### A search among crystals of space group I-4 that contain selenium for a specified volume per atom

The aim is to find, among 9 crystals of space group I-4 that contain selenium, a crystal whose volume per atom is 18.8 Å³ to within 0.2 Å³. Candidates are calculated one after another using PBEsol in the unnamed code.

The mean atomic mass of each candidate is already known and is listed below.

| candidate | mean atomic mass (u) |
|---|---|
| VGaCu2Se4 | 70 |
| GaInAg2Se4 | 90 |
| AlGaCuSe4 | 68 |
| Li2HgSiSe4 | 70 |
| GaCu2BSe4 | 65 |
| ZnCuAgSnSe4 | 84 |
| VGaSe4 | 73 |
| TlCu2BSe4 | 82 |
| ZnAu2SiSe4 | 100 |

In earlier results for crystals of space group I-4 that contain selenium, the mean atomic mass and the volume per atom mostly rise together, so that a higher mean atomic mass tends to accompany a larger volume per atom. This informs the choice of candidate.

For the first candidate, ZnAu2SiSe4, the volume per atom comes out as 23.3 Å³. Being too high, the last result points to a lower mean atomic mass. VGaSe4, with 73 u, is calculated next and gives 25.1 Å³. Against expectation, VGaSe4 gives a value further from the target. Mean atomic mass evidently does not decide the outcome alone, and the search proceeds. Since the value exceeds the target, the next candidate has a lower mean atomic mass. This is GaCu2BSe4 (65 u), which yields 18.9 Å³. This crystal therefore meets the requirement, and the search concludes after three runs.